## Screening crystals that contain tin by their elastic constant C11

Calculations with PBEsol in VASP are used to identify which of 14 crystals that contain tin reaches an elastic constant C11 of 95 GPa, within 7 GPa, by taking the candidates one at a time. Each candidate's mean nearest-neighbour distance is available from earlier calculations, and the table that follows sets these values side by side.

| candidate | structure | mean nearest-neighbour distance (Å) |
|---|---|---|
| SnPb2Se3 | I4/mmm | 2.9974 |
| ZrSnPb2O6 | P4/mmm | 2.2113 |
| Mg2TiSnO6 | R3 | 1.9739 |
| AgPd2Sn2 | P3m1 | 2.6933 |
| BaSnP2O8 | P-3m1 | 1.6893 |
| Rb2Sn2O5 | P4/mmm | 2.2166 |
| Mg2GeSnO6 | R3 | 1.9551 |
| ZnSnBi2O6 | R3 | 2.0931 |
| Cu3Sn | Cu3Au type | 2.6956 |
| BaSnO3 | cubic perovskite | 2.2333 |
| ZnIn2SnO6 | R3 | 2.0579 |
| Si5SnN8 | I-4 | 1.7568 |
| VSnH | P-6m2 | 2.1681 |
| Si3Ge5Sn2 | I-4m2 | 2.4624 |

Among crystals that contain tin, a larger mean nearest-neighbour distance has mostly gone together with a lower elastic constant C11 in earlier results, and the search uses this to decide which candidate to try.

For the first candidate, ZnIn2SnO6, the elastic constant C11 is found to be 277 GPa.

That result is too high, so a crystal with a larger mean nearest-neighbour distance comes next: SnPb2Se3, whose mean nearest-neighbour distance is 2.9974 Å. It gives 93 GPa.

With that, the search is over, since this crystal matches the target within the tolerance after two runs.